Finding the biaxial strain in the (0001) plane for a set maximum zone-centre phonon frequency without LO shift in BN (wurtzite)

At which biaxial strain in the (0001) plane does the maximum zone-centre phonon frequency without LO shift of BN (wurtzite) come to 1026.1 cm⁻¹, within 1.0 cm⁻¹? Calculations with GFN1-xTB in tblite answer this. Only the settings -0.75, 0, +0.75 and +1.5 % are available for this search.

The search begins at 0 %, which yields 1034.0 cm⁻¹. The value is too high, and a single run gives no direction, so the next run uses −0.75 %. It yields 1046.5 cm⁻¹.

A straight line through the last two runs reaches the target at about +0.47 %. The nearest available setting is +0.75 %, and it gives 1026.0 cm⁻¹. This meets the target of 1026.1 cm⁻¹ within the tolerance, so no further run follows.